Searching crystals that contain bromine for a target elastic constant C13

Among 9 crystals that contain bromine, the workflow searches for one with an elastic constant C13 of 47.5 GPa within 0.5 GPa. The elastic constant C13 is obtained from PBE calculations in Quantum ESPRESSO 7.5, one candidate at a time. Before the search begins, the formation energy of each candidate is taken from earlier calculations and listed in the table that follows.

```
candidate	formation energy (eV/atom)
CsPbBrCl2 (P4/mmm)	-1.5160
K2IBr (P4/mmm)	-1.6389
Na4BrCl3 (I4/mmm)	-1.7890
CsScPBr (R3m)	-1.2566
Rb3BrCl2 (P-6m2)	-1.9112
Cs3BrCl2 (P-6m2)	-1.9458
KScPBr (R3m)	-1.3033
Rb2IBr (P4/mmm)	-1.6735
Ti2BrN (P-6m2)	-0.8302
```

In earlier results for crystals that contain bromine, the elastic constant C13 mostly rises with the formation energy, so that a higher formation energy goes with a higher elastic constant C13. The candidates are chosen accordingly. The first candidate is K2IBr, with a calculated elastic constant C13 of 3.2 GPa. The result is below the target. The search therefore moves to a crystal with a higher formation energy, Ti2BrN (-0.8302 eV/atom), which gives 47.2 GPa. The search is complete after two runs, because this crystal matches the target within the tolerance.